Which strain along [100] under uniaxial stress gives NaMgAs (P4/nmm) a mean nearest-neighbour distance of 2.7415 Å, within 0.0005 Å? Each run is an LDA calculation in CP2K. Calculations can be done at -1.5, -1, -0.5 and 0 % only.

Initial setting -0.5 % gives 2.7376 Å. The last result is too low, and stretching a crystal usually moves its atoms apart. The next run therefore uses 0 % and gives 2.7412 Å. That is near enough to 2.7415 Å, so the search ends after two runs.